We look among 13 crystals that contain tin for a minimum direct gap of 0.37 eV, within 0.09 eV. The minimum direct gap is computed for a single candidate at a time, using r2SCAN in VASP. Earlier calculations give the volume per atom of each candidate. The table lists them.

```
candidate	structure	volume per atom (Å³)
SnPbTe2	Pmm2	34.089
MgSnAsP	I2_12_12_1	26.229
SrCaSn2O6	Imm2	12.973
Rb2SnPbF6	P4/mmm	21.342
MgSnTeSe	P3m1	33.828
Ge3SnO8	P2/m	10.019
Ge3Sn3N8	C2	13.039
Ca2SiSnP4	I-4	24.112
SnO2	Pbca	12.691
Si3SnO8	P2/m	8.806
Sn2Sb2O7	Fd-3m	13.227
SrTi2SnO6	P4mm	12.383
NiSnO3	R-3	11.127
```

Earlier results give a useful hint, at least for crystals that contain tin. The volumes per atom and minimum direct gaps mostly move in opposite directions. So a candidate with a larger volume per atom likely has a smaller minimum direct gap. The search begins with Ca2SiSnP4. The calculation gives 2.19 eV. To bring the value down, we need a larger volume per atom. SnPbTe2 has 34.089 Å³ and gives 0.38 eV. The result is within the tolerance of the target value. This crystal is the answer.